Finding the thickness of a film with (101) faces that sets the work function of Sn (I4_1/amd)

Calculations with PBE in GPAW are used to locate the thickness of a film with (101) faces at which the work function of Sn (I4_1/amd) equals 4.053 eV to within 0.009 eV. Runs are available only at 5.7, 11.3, 17 and 22.7 Å.

Run 1 at 17 Å: 4.009 eV. This is too low, and one run does not show which way to go, so a second run is made at 22.7 Å. It gives 4.051 eV. The result matches the target of 4.053 eV within the tolerance, so the search stops after two runs.